Goal for SrCaMn2Bi4 (P4mm): find the strain along [100] under uniaxial stress that gives a mean nearest-neighbour distance of 3.0945 Å, to within 0.0008 Å. Runs are done in VASP 6.6.1 at the PBE level. We can set up runs at -2.4, -1.2, 0, +1.2 and +2.4 % and at no other setting.

The first setting tried is −2.4 %, which gives 3.0766 Å. So far the value is too low. Known from physics: stretching a crystal usually moves its atoms apart. Next run uses −1.2 % and gives 3.0842 Å. The last two runs, joined by a straight line, put the target near +0.4 %. Next is 0 %, the nearest available, with 3.0928 Å. Right direction, too short a step. The next run at +2.4 % gives 3.1006 Å. The target lies between the results at 0 % and +2.4 %, so +1.2 % is next. It gives 3.0966 Å. No setting meets the tolerance. The target of 3.0945 Å lies between the results of 0 % and +1.2 %, which are neighbours, but neither is close enough. Closest is 0 %, at 3.0928 Å. A straight line between the two results reaches the target at about +0.5 %.